The task is to find, among 12 crystals of the Cu3Au type, one whose density is 10.74 g/cm³ to within 0.50 g/cm³. Each candidate is calculated in turn with PBE in the unnamed code. To guide the search we use the mean atomic mass, already known for each candidate and listed below.

| candidate | mean atomic mass (u) |
|---|---|
| Ca3W | 76.02 |
| Cd3O | 88.31 |
| AlOs3 | 149.42 |
| CaTa3 | 145.73 |
| CsAg3 | 114.13 |
| Al3Cu | 36.12 |
| CaRu3 | 85.82 |
| Sr3Mo | 89.70 |
| Nb3Re | 116.23 |
| CsCr3 | 72.22 |
| CdOs3 | 170.77 |
| MgO3 | 18.08 |

We can use what is known about crystals of the Cu3Au type. In earlier results, those with a higher mean atomic mass mostly had a higher density, and we choose the next candidate accordingly.

We start with CsCr3. Its density is 4.32 g/cm³.

Since we are below the target, we move to a higher mean atomic mass. The candidate is Nb3Re (116.23 u), and it gives 10.91 g/cm³.

This result agrees with 10.74 g/cm³ within the tolerance, and the search ends with this crystal after two runs.